### Search among hydrogen interstitials in crystals that contain hafnium for a target defect formation energy

We searched 15 hydrogen interstitials in crystals that contain hafnium for one with a defect formation energy of -0.6 eV (within 0.1 eV). Candidates were calculated one after another with PET-OMat-S in UPET. The maximum shift of a host atom of each candidate was already known from earlier calculations and is listed below.

| candidate | crystal structure | defect | max. shift of a host atom (Å) |
|---|---|---|---|
| Zr3HfO8 | I-42m | H interstitial, cell of 25 atoms | 0.560 |
| HfCo2 | cubic Laves | H interstitial, cell of 25 atoms | 0.105 |
| ZrHfGeSnO8 | I-4 | H interstitial, cell of 25 atoms | 0.149 |
| HfTa4C5 | C2/m | H interstitial, cell of 31 atoms | 0.115 |
| HfMo2 | cubic Laves | H interstitial, cell of 25 atoms | 0.050 |
| ZrHf4N5 | C2/m | H interstitial, cell of 31 atoms | 0.117 |
| HfTi5N6 | C2/m | H interstitial, cell of 25 atoms | 0.133 |
| Hf2NbN3 | Immm | H interstitial, cell of 31 atoms | 0.133 |
| Zr2HfS6 | P-3m1 | H interstitial, cell of 37 atoms | 0.551 |
| HfSi4GeN8 | I-4 | H interstitial, cell of 29 atoms | 0.171 |
| Hf | hcp | H interstitial, cell of 37 atoms | 0.065 |
| Hf5Si3 | P6_3/mcm | H interstitial, cell of 33 atoms | 0.016 |
| Th3HfPd12 | P-3m1 | H interstitial, cell of 33 atoms | 0.082 |
| Hf6O | P-31c | H interstitial, cell of 43 atoms | 0.025 |
| HfPtSi | Pnma | H interstitial, cell of 25 atoms | 0.132 |

Earlier results had shown that, for hydrogen interstitials in crystals that contain hafnium, the maximum shift of a host atom and defect formation energy mostly rise together, a larger maximum shift of a host atom going with a higher defect formation energy. This informed the choice.

The search began with the H interstitial in HfMo2. Its defect formation energy was -0.1 eV. Too high. The next candidate, the H interstitial in Hf5Si3, had a smaller maximum shift of a host atom of 0.016 Å and came out at -0.6 eV. This crystal met -0.6 eV, which ended the search after two runs.